Sought is a crystal among 12 sheets that contain zirconium whose electron affinity lies within 0.040 eV of 5.194 eV. Calculations use PBEsol in CP2K, one candidate after another.

Known mean nearest-neighbour distances of the candidates, from earlier calculations, are listed below.

```
candidate    mean nearest-neighbour distance (Å)
ZrHfSeS3                                    2.55
ZrHfSe2S2                                   2.58
ZrSe2                                       2.69
ZrHfSnS6                                    2.55
ZrHf2Se3S3                                  2.58
ZrSnS4                                      2.57
Zr2Hf2Se3S5                                 2.56
ZrHf2S6                                     2.53
ZrHfSe4                                     2.67
ZrSn2S6                                     2.59
ZrHf4Se10                                   2.66
Zr3Se4S2                                    2.61
```

Among sheets that contain zirconium, a larger mean nearest-neighbour distance has mostly gone with a smaller electron affinity in earlier results, so the search uses this as a guide.

First comes ZrHfSnS6. Its electron affinity is 6.040 eV.

The result lies above the target, so ZrHf4Se10, whose mean nearest-neighbour distance is larger at 2.66 Å, is tried. It gives 5.190 eV.

That matches the target of 5.194 eV, and the search stops after two runs.